Task: set the biaxial strain in the (0001) plane so that the minimum direct gap of MgZnO2 (R-3m) is 3.107 eV, within 0.010 eV. Method: PBEsol. Program: VASP. The available settings are -4.5, -3, -1.5 and 0 %. No other setting can be run.

At 0 %, the first run gives 2.881 eV. The first run used a setting at one end of the range. Its value was too low. Only settings on one side remain. The next run uses -3 %. It gives 3.053 eV.

Drawing a straight line through the last two results points to about -3.9 %. The next run is at -4.5 %, the nearest possible. It gives 3.112 eV. This lies within the tolerance. The search is complete after three runs.